Finding the strain along [001] under uniaxial stress that gives Nb2CN (P4/nmm) a set volume per atom

We want the strain along [001] under uniaxial stress at which the volume per atom of Nb2CN (P4/nmm) reaches 10.756 Å³, within 0.008 Å³. PET-OMAD-S calculations in UPET answer this. Our data set gives results at -2.4, -1.6, -0.8 and 0 % only.

The first run, at 0 %, gives 10.805 Å³. Our current result is too high. Because stretching a crystal usually gives it more volume, we choose -1.6 % next. That run gives 10.708 Å³.

The linear estimate from the last two runs is about -0.81 %. The nearest setting we can use is -0.8 %. The result is 10.758 Å³. This lies within the tolerance of the target, so the search ends.